Here the task is to tune the biaxial strain in the (0001) plane until the density of In6Sb2As3P (P3m1) is 5.742 g/cm³, within 0.010 g/cm³. The runs are done with PET-MAD-S 1.6 in UPET 0.3.1. You can only run the calculation at the following settings: -3.6, -2.4, -1.2 and 0 %.

The first run, at −1.2 %, gives 5.565 g/cm³. The current value is too low. We know that stretching a crystal usually lowers its density. That points to −3.6 % as the next setting, and it gives 5.749 g/cm³. The result is within the tolerance, and the search is finished after two runs. By interpolation, the setting for exactly 5.742 g/cm³ is about −3.51 %.